# A target maximum zone-centre phonon frequency without LO shift among crystals of space group Pm-3m

The search covers 11 crystals of space group Pm-3m. The goal is a maximum zone-centre phonon frequency without LO shift within 10.0 cm⁻¹ of 1212.2 cm⁻¹, computed with r2SCAN in the unnamed code for one candidate after another. The mean nearest-neighbour distance of every candidate is known from earlier calculations and listed below.

```
candidate  mean nearest-neighbour distance (Å)
Sc3TiN4                                  2.212
Sc3HfN4                                  2.248
ZrW3N4                                   2.194
Lu3ScS4                                  2.665
Ta3NbC4                                  2.234
NiPd3Si8                                 2.397
SrB6                                     1.901
Ti3CdC                                   2.286
Sc3ZrN4                                  2.258
LaRh3B                                   2.305
TiPd3Si8                                 2.513
```

In earlier results on crystals of space group Pm-3m, the maximum zone-centre phonon frequency without LO shift was mostly lower for those with a larger mean nearest-neighbour distance. This trend guides the choice. The first calculation, for Ta3NbC4, gives a maximum zone-centre phonon frequency without LO shift of 604.0 cm⁻¹. This is too low, so the next candidate has a smaller mean nearest-neighbour distance: SrB6, at 1.901 Å. It gives 1211.3 cm⁻¹. This crystal is the one that was looked for, so the search ends after two runs.